Tuning the lattice parameter a of ZrTi2TaSi4 (Pmmm) through the pressure

The aim of this part of the work was to locate the pressure for which the lattice parameter a of ZrTi2TaSi4 (Pmmm) equals 3.6413 Å within a tolerance of 0.0030 Å. The calculations were carried out with PBEsol in Quantum ESPRESSO. Since runs are possible only at 0, 2, 4, 6 and 8 GPa, the answer is restricted to these values.

We began at 2 GPa, where the calculation yields 3.6265 Å. It is known that pressure usually shortens the lattice parameters. As the current result was too low, this pointed to 0 GPa as the next setting, and the run there gave 3.6416 Å. This is close enough to the target of 3.6413 Å to fall within the tolerance, which ended the search.